Which of 13 crystals that contain selenium has a band gap of 0.6 eV, within 0.1 eV? To answer this, the band gap is calculated for one candidate at a time with HSEsol in the unnamed code.

Previous calculations give the mean nearest-neighbour distance for each of the candidates. These values are set out in the table that follows.

<table>
<tr><th>candidate</th><th>structure</th><th>mean nearest-neighbour distance (Å)</th></tr>
<tr><td>CdPbSe2</td><td>P4/mmm</td><td>2.93</td></tr>
<tr><td>LiGaSeS</td><td>I2_12_12_1</td><td>2.34</td></tr>
<tr><td>PbSe</td><td>rock salt</td><td>3.05</td></tr>
<tr><td>GaCuSeS</td><td>Cc</td><td>2.31</td></tr>
<tr><td>Pd3Se2</td><td>R32</td><td>2.51</td></tr>
<tr><td>LiAl2AgSe4</td><td>I-4</td><td>2.43</td></tr>
<tr><td>GaCuSe2</td><td>I-42d</td><td>2.40</td></tr>
<tr><td>CdPb3Se4</td><td>Pm-3m</td><td>2.99</td></tr>
<tr><td>Ga2Cu2SeS3</td><td>C2</td><td>2.29</td></tr>
<tr><td>Ga2Cu2Se3S</td><td>C2</td><td>2.33</td></tr>
<tr><td>CdSe</td><td>rock salt</td><td>2.81</td></tr>
<tr><td>Cd3PbSe4</td><td>Pm-3m</td><td>2.87</td></tr>
<tr><td>LaLuSe3</td><td>Pnma</td><td>2.79</td></tr>
</table>

The choice is guided by earlier results for crystals that contain selenium: within that group, those with a larger mean nearest-neighbour distance mostly show a smaller band gap.

First, LiGaSeS is calculated, giving a band gap of 3.7 eV.

Since the result exceeds the target, PbSe is chosen next for its larger mean nearest-neighbour distance of 3.05 Å. Its value is 0.6 eV.

The crystal sought has therefore been found, after two runs.